The search described here concerns the biaxial strain in the plane normal to [110] at which the volume per atom of C (diamond) attains 5.85 Å³, allowing a deviation of 0.03 Å³. It relies on calculations with PBE, run in the unnamed plane-wave code. For this purpose, computations are limited to the values -3, 0, +0.21, +1.45 and +2.46 %.

The search begins at 0 %, where the result is 5.70 Å³. The result so far is too low. The relation that stretching a crystal usually gives it more volume determines the side on which the search continues, and the calculation at +1.45 % yields 5.85 Å³. The value falls within the accepted tolerance, which brings the search to an end after two runs.